At which biaxial strain in the (001) plane does the density of AlH3O3 (P2_12_12_1) come to 2.74 g/cm³, within 0.01 g/cm³? Calculations with PBE in VASP are used to answer this. No runs can be made at settings other than -2, -1, 0, +1 and +2 %.

At +2 %, the first calculation gives 2.60 g/cm³. The last result is too low. Given that stretching a crystal usually lowers its density, the search moves to +1 %. This setting yields 2.65 g/cm³. Fitting a straight line to the last two results puts the target near -0.8 %. The run is made at -1 %, the nearest available setting, giving 2.74 g/cm³. The result lies close enough to the target of 2.74 g/cm³, so no further run is needed.